Here the pressure serves as the setting to be tuned. The goal is a volume per atom of 14.09 Å³ for MoP (WC type), within 0.06 Å³, as calculated with PBE in Quantum ESPRESSO. The search is restricted to 0, 2.5, 5 and 10 GPa, since runs are possible at these settings alone.

The first run, at 0 GPa, gives 14.51 Å³. It is known that pressure lowers the volume per atom. With the current value too high, this fixes the side on which the next setting lies. The run at 2.5 GPa gave 14.35 Å³. Drawing a straight line through the last two points places the target near 6.6 GPa. At 5 GPa, the nearest setting, the result is 14.19 Å³. The last step went the right way but not far enough. The next run is at 10 GPa, further on. It gives 13.91 Å³. The target of 14.09 Å³ is not reached within the tolerance by any available setting. It lies between the results for 5 GPa and 10 GPa, which are neighbours in the range. The result for 5 GPa is nearer, at 14.19 Å³. A linear estimate puts the target at about 6.8 GPa.

The runs described above are summarised below in chronological order.

| pressure (GPa) | volume per atom (Å³) |
|---|---|
| 0 | 14.51 |
| 2.5 | 14.35 |
| 5 | 14.19 |
| 10 | 13.91 |